Screening films that contain gallium for a chosen value of ionisation energy

I looked for a crystal among 9 films that contain gallium whose ionisation energy is 5.58 eV, allowing 0.04 eV either way, using revPBE in GPAW 26.7.0 on one candidate at a time. I used structures relaxed with PBE as input for these calculations. From earlier calculations I already have the band gap for every candidate, listed below.

| candidate | crystal structure | film | band gap (eV) |
|---|---|---|---|
| Al4GaAs2P3(100) | Imm2 | 5.9 Å | 0.4 |
| AlGa2N3(010) | Imm2 | 14.3 Å | 2.1 |
| Al4Ga2Sb3As3(100) | – | 8 Å, Sb at the surface | 0.6 |
| GaP(110) | zinc blende | 3.9 Å | 2.0 |
| AlGaInP3(11-20) | P3m1 | 8.0 Å | 1.5 |
| GaCuS2(110) | I-42d | 7.6 Å | 1.4 |
| GaSb(110) | zinc blende | 13.2 Å | 0.5 |
| GaInP2(11-20) | P3m1 | 8.1 Å | 1.8 |
| AlGaSbP(11-20) | P3m1 | 6.2 Å | 0.6 |

In earlier results for films that contain gallium, the band gap and the ionisation energy mostly rise together, with a larger band gap usually meaning a higher ionisation energy. This guides my choice. The first candidate is GaSb(110), and its ionisation energy comes out as 4.27 eV. The result is too low. Next is AlGa2N3(010), whose band gap is larger at 2.1 eV, and it gives 5.72 eV. Drawing a straight line through the two most recent results, the target corresponds to a band gap of roughly 1.9 eV. Of the candidates left, GaInP2(11-20) (1.8 eV) is nearest, and its result is 5.38 eV. Going by a straight line through the last two results, the target lies near a band gap of 2.0 eV. The closest remaining candidate is GaP(110), at 2.0 eV, which gives 5.57 eV. That matches the target of 5.58 eV, so the search ends here after four runs.